### Finding the thickness of a film with (110) faces that gives BC2N (P222_1) the right band gap

The question is which thickness of a film with (110) faces gives BC2N (P222_1) a band gap of 1.798 eV, within a tolerance of 0.060 eV. Each step is a calculation with MS2, carried out in VASP 6.6.1. Before these calculations, the crystal structures had been relaxed with a different method, PBEsol. Runs are available at 5.1, 7.7, 10.2 and 12.8 Å and at no other settings.

To begin with, a run at 12.8 Å gives 0.636 eV. The search began at the edge of the range, where the result turned out too low. That narrowed the options to settings on one side only, and the following run, with 7.7 Å, gives 0.890 eV. That moved in the right direction without quite getting there, and a run further on at 5.1 Å gives 1.798 eV. This result is close enough to the target of 1.798 eV, and the search stops.